The aim was to find the strain along [001] under uniaxial stress at which the volume per atom of Ti3Al2Ni3 (Pm) reached 13.40 Å³, within 0.01 Å³. This was done with PBEsol calculations in the unnamed plane-wave code. The calculations were restricted to the settings -2, -1, 0, +1 and +2 %, and no other values were accessible.

The first value obtained, at 0 %, was 13.28 Å³.

The value so far was too low. Since stretching a crystal usually gives it more volume, the next run used +2 %, which gave 13.40 Å³. The search was therefore finished, having reached 13.40 Å³ within the tolerance.